To find the strain along [010] under uniaxial stress that brings the uniaxial stress of Mo4TeSe4S3 (Cm) to −3.024 GPa (tolerance 0.300 GPa), we ran a series of PBE+D3(BJ) calculations in VASP. Within this study, runs can be made at -1.6, -0.8, +0.8 and +1.6 % and at no other setting.

We started at +1.6 %, which gives 2.720 GPa. At this stage the result was too high. It is known that more stretching needs more tensile stress, so +0.8 % was chosen next, giving 1.408 GPa. Linear estimation from the last two results places the target near −1.90 %, so we ran −1.6 %, which yields −3.130 GPa. This lies within the tolerance, and the search for −3.024 GPa ended after three runs.